## Which pressure gives Zr2SiGeO8 (R3m) the wanted band gap

The target was a band gap of 4.60 eV for Zr2SiGeO8 (R3m), within 0.01 eV, reached by varying the pressure. The calculations used LDA in GPAW. The crystal structures had been relaxed with PBE before these calculations. Runs were possible only at 0, 1.5, 3 and 6 GPa.

The search started at 0 GPa, which gave 4.50 eV. Since the opening run sat at the edge of the available settings and came out too low, only one direction was left to search. 3 GPa followed and returned 4.60 eV. This was close enough to 4.60 eV to end the search. In total it took two runs.